Setting the volume per atom of ZrHfO4 (Cmmm): a search over strain along [100] under uniaxial stress

ZrHfO4 (Cmmm): the strain along [100] under uniaxial stress is sought at which the volume per atom equals 12.720 Å³ within 0.010 Å³. Runs use PBEsol in VASP 6.6.1. Runs are available only at 0, +1, +2 and +3 %.

The search begins at 0 %, with a result of 12.535 Å³. The last result was too low. Given that stretching a crystal usually gives it more volume, +2 % is chosen next. It yields 12.718 Å³. This is within tolerance. The search ends.